This search goes through 13 chlorine-doped crystals to find a change in volume per atom of 0.9 %, within 0.2 %. We calculate the change in volume per atom with LDA in VASP 6.6.1 for one crystal at a time.

The table below lists the distance to the site's neighbours of every candidate, taken from earlier calculations.

| candidate | crystal structure | defect | mean distance to neighbours (Å) |
|---|---|---|---|
| Na2SiO3 | Cmc2_1 | Cl-doped, cell of 36 atoms | 2.2636 |
| Zn4SeS3 | P3m1 | Cl-doped, cell of 32 atoms | 2.5167 |
| Mg4Se3S | R3m | Cl-doped, cell of 32 atoms | 2.6119 |
| ZnS | R3m | Cl-doped, cell of 24 atoms | 2.4880 |
| Li2Si2O5 | Ccc2 | Cl-doped, cell of 36 atoms | 2.2239 |
| MgZnCd4Se6 | Pm | Cl-doped, cell of 24 atoms | 2.6969 |
| VO2 | P4_2/mnm | Cl-doped, cell of 24 atoms | 2.3000 |
| PdTeSe | P3m1 | Cl-doped, cell of 27 atoms | 2.5877 |
| WS2 | P6_3/mmc | Cl-doped, +3% biaxial strain in the (0001) plane, cell of 24 atoms | 2.5051 |
| ZnCdSeS | R3m | Cl-doped, cell of 28 atoms | 2.6155 |
| FeH2SO5 | C2/c | Cl-doped, cell of 36 atoms | 1.6987 |
| Pb4Te2SeS | R3m | Cl-doped, cell of 32 atoms | 3.0806 |
| Ba2SrSn3O9 | P-3m1 | Cl-doped, cell of 30 atoms | 2.5103 |

Earlier results for chlorine-doped crystals guide the search. In these crystals, the change in volume per atom is mostly smaller when the distance to the site's neighbours is larger.

A first calculation for Cl-doped ZnS yields 2.4 %. Too high, so we pick a crystal with a larger distance to the site's neighbours, namely Cl-doped MgZnCd4Se6 at 2.6969 Å. It yields 1.2 %. The result lies above the target. We therefore turn to Cl-doped Pb4Te2SeS, whose distance to the site's neighbours of 3.0806 Å is larger, and obtain 0.8 %. Cl-doped Pb4Te2SeS meets the target with 0.8 %, after three runs.